Searching among crystals of space group Cm that contain selenium for a given formation energy

We look among 11 crystals of space group Cm that contain selenium for one with a formation energy of −0.20 eV/atom, within 0.02 eV/atom. The candidates are calculated one after the other with r2SCAN+D3(BJ), using GPAW 26.7.0. The mean atomic mass is already known for every candidate and is listed in the table below.

| candidate | mean atomic mass (u) |
|---|---|
| HfSn2SeS5 | 73 |
| Mo2TeSe2S | 85 |
| In6Se5S | 93 |
| Pt3TeSe4S | 118 |
| Mo4Se5S3 | 73 |
| ZrSn3Se7S | 86 |
| Ga4Se3S | 68 |
| Bi3SbSe4S2 | 113 |
| Bi2Sb4Te8Se | 134 |
| ZrHf2TiSe6S2 | 86 |
| Ga4TeSe2S | 75 |

Earlier results for crystals of space group Cm that contain selenium show that those with a higher mean atomic mass mostly have a higher formation energy. This guides the choice of the next candidate.

First, Mo2TeSe2S is calculated, giving −0.70 eV/atom. The result is below the target. We therefore move to a higher mean atomic mass and take Bi3SbSe4S2 (113 u), which gives −0.41 eV/atom. Assuming a straight line through the last two results gives an estimated mean atomic mass of 133 u. Of the candidates still open, Bi2Sb4Te8Se, with 134 u, is closest. It gives −0.19 eV/atom. This crystal is therefore the one we were looking for, and no further candidates need checking.